We search 11 crystals that contain scandium for one with a refractive index of 2.480 (to within 0.050), calculating candidates one by one with PBE in VASP 6.6.1. The table below lists the minimum direct gap for every candidate, taken from earlier calculations.

| candidate | structure | minimum direct gap (eV) |
|---|---|---|
| Sc2TiSiO7 | Cm | 4.06 |
| Sc3GaO6 | R-3 | 4.36 |
| ScClO | P4/nmm | 4.18 |
| Sc2AlInN4 | P2/m | 1.50 |
| ScAl2InO6 | P-3m1 | 2.97 |
| Sc2InN3 | Immm | 1.63 |
| ScInSiGeO7 | P1 | 3.15 |
| Rb2KScH6 | Fm-3m | 2.95 |
| ScNbSi2O8 | I-4m2 | 3.02 |
| LaScGa2O6 | P4/mmm | 2.36 |
| Y2ScInN4 | C2/m | 1.45 |

Earlier results for crystals that contain scandium show that those with a larger minimum direct gap mostly have a lower refractive index, which guides our choice among them. Y2ScInN4 comes first, and its refractive index is 3.068. The result is above the target. Next is Rb2KScH6, with a larger minimum direct gap of 2.95 eV, giving 1.736. By a linear estimate the target lies at a minimum direct gap of about 2.11 eV. LaScGa2O6 (2.36 eV) is the nearest candidate left and gives 2.465. That matches the target of 2.480, so this is the crystal sought.